### Adjusting the strain along [010] under uniaxial stress to set the volume per atom of Y2HfGeO7 (Cm)

To determine at which strain along [010] under uniaxial stress the volume per atom of Y2HfGeO7 (Cm) comes to 15.47 Å³ (within 0.01 Å³), we performed a series of PBE calculations with CP2K. Runs can be carried out only at -0.8, 0, +0.8 and +1.6 %, with no intermediate settings.

At 0 %, the initial run returns 15.42 Å³. With the current value too low, the choice of the next setting follows from the fact that stretching a crystal usually gives it more volume. Accordingly, +0.8 % is calculated next and yields 15.47 Å³. The result lies close enough to 15.47 Å³ to fall within the tolerance, and no further runs are needed.